Among 10 crystals of space group R-3m, one with a maximum zone-centre phonon frequency without LO shift of 276 cm⁻¹ is sought. The tolerance is 10 cm⁻¹. Calculations run one by one with VASP 6.6.1 and r2SCAN+rVV10.

The mean atomic mass of each candidate is already known. The table lists it.

\begin{tabular}{lr}
\hline
candidate & mean atomic mass (u) \\
\hline
TaS2 & 81.7 \\
AlS & 29.5 \\
Sc2Te2Se & 84.8 \\
Bi2S3 & 102.8 \\
Sb2Se3 & 96.1 \\
As2S3 & 49.2 \\
ScInN2 & 46.9 \\
Bi2Se3 & 131.0 \\
Sb2S3 & 67.9 \\
Sb2TeSe2 & 105.8 \\
\hline
\end{tabular}

This search draws on earlier results for crystals of space group R-3m. In those, the maximum zone-centre phonon frequency without LO shift was mostly lower when the mean atomic mass was higher. The next candidate is chosen accordingly.

Candidate one is AlS. The calculated value is 502 cm⁻¹. This is above the target. The next candidate should have a higher mean atomic mass. The choice is TaS2 (81.7 u), which gives 381 cm⁻¹. The last two results, joined by a straight line, suggest a mean atomic mass of about 127.0 u. Among those left, Bi2Se3 (131.0 u) is closest, and it gives 183 cm⁻¹. If the last two results are joined by a straight line, the target corresponds to a mean atomic mass of roughly 107.8 u. Among those not yet calculated, Sb2TeSe2 (105.8 u) is nearest, and the result is 196 cm⁻¹. This is below the target. The next candidate should have a lower mean atomic mass. The choice is Sc2Te2Se (84.8 u), which gives 271 cm⁻¹. The crystal matches the target within the tolerance. No further candidates are needed.